For BaSe (rock salt), we look for the biaxial strain in the (001) plane that brings the bulk modulus to 38.2 GPa, within 0.5 GPa. Each setting is calculated with PBEsol, using Quantum ESPRESSO 7.5. The available settings are -1.5, -0.75, 0, +0.75 and +1.5 %. Runs at other values are not possible.

Run 1 is at 0 %. It gives 40.3 GPa. The value is above the target. With a single point the direction is not yet known, so we try -1.5 % next and get 45.1 GPa. A straight line through the last two runs reaches the target at about +0.66 %. The nearest available setting is +0.75 %, which gives 38.0 GPa. Since this lies within the tolerance, the setting is accepted and the search ends.